The share of Rb replaced by K that gives CsRb3I2Br2 (I4/mmm) a chosen density

At what share of Rb replaced by K does CsRb3I2Br2 (I4/mmm) have a density of 2.96 g/cm³, within 0.02 g/cm³? PBE runs in VASP are used to find out. Runs are possible only at 0, 33.3, 66.7 and 100 %.

The first run, at 33.3 %, gives 3.18 g/cm³. That is too high. One run cannot show which way to go, so a second one follows at 66.7 %. It gives 3.08 g/cm³.

The change helped but did not suffice. At 100 %, further along, the value is 2.95 g/cm³. This lies within the tolerance. Done in three runs. For exactly 2.96 g/cm³, interpolation between runs gives about 97.4 %.